The task is to pick, from 12 crystals that contain hafnium, a crystal whose volume per atom is 10.99 Å³, give or take 0.10 Å³. Each candidate is calculated in turn with PBE, using Quantum ESPRESSO. The table below lists the mean atomic mass of each candidate, which is already known:

| candidate | mean atomic mass (u) |
|---|---|
| Sc2HfPbO6 (P4/mmm) | 57 |
| HfNb2Mo2C5 (Imm2) | 62 |
| ZrHfO4 (I4_1/a) | 56 |
| Hf2SnN4 (Imma) | 76 |
| HfTaC2 (P4/mmm) | 96 |
| NaLaHf2O6 (I-42m) | 61 |
| HfSiO4 (C2/m) | 45 |
| HfBe5 (P6/mmm) | 37 |
| HfTiAlCuO6 (R3) | 41 |
| HfTiTaNbO8 (Cmm2) | 52 |
| Hf2AlCu (P3m1) | 112 |
| Zr3HfC4 (I4/mmm) | 63 |

Earlier calculations on crystals that contain hafnium show a trend that guides our choice: crystals of this kind with a higher mean atomic mass mostly have a larger volume per atom.

The first candidate is Sc2HfPbO6. Its volume per atom comes out as 12.85 Å³. Since the value exceeds the target, the next candidate should have a lower mean atomic mass. The calculation for HfTiAlCuO6, whose mean atomic mass is 41 u, gives 10.60 Å³. From a straight line through the two most recent results, we aim for a mean atomic mass of about 44 u. The nearest candidate left is HfSiO4, at 45 u, and the calculation gives 11.47 Å³. The search has now run its course without finding the crystal it was looking for. Based on the results and the rule we followed, the mean atomic mass of that crystal should lie between 41 u and 45 u. The remaining candidates all lie outside this range. For reference, the closest result was that of HfTiAlCuO6, at 10.60 Å³.